Using PBEsol+D3(BJ) calculations in GPAW, one crystal at a time, we look among 11 crystals that contain silicon for a density of 8.77 g/cm³, within 0.30 g/cm³. For each candidate we already know the mean atomic mass, as shown in the following table.

\begin{tabular}{lr}
\hline
candidate & mean atomic mass (u) \\
\hline
SiO2 (R32) & 20 \\
RuSi (CsCl type) & 65 \\
Ni3Si (Cu3Au type) & 51 \\
SiO2 (P6\_422) & 20 \\
Zr2AlSi (Amm2) & 59 \\
Mo3Si (Pm-3n) & 79 \\
SiC (wurtzite) & 20 \\
NiSi2 (fluorite) & 38 \\
SiO2 (rutile) & 20 \\
MgSi (P4/mmm) & 26 \\
TiSi (Cmmm) & 38 \\
\hline
\end{tabular}

For crystals that contain silicon, earlier results indicate that mean atomic mass and density mostly rise together: those with a higher mean atomic mass tend to have a higher density. We let this steer the search. Beginning with SiO2 (P6_422), we find 2.39 g/cm³. This is too low, so we turn to a crystal with a higher mean atomic mass: RuSi, whose mean atomic mass is 65 u. It gives 8.88 g/cm³. We have therefore found the crystal we were looking for, after two runs in total.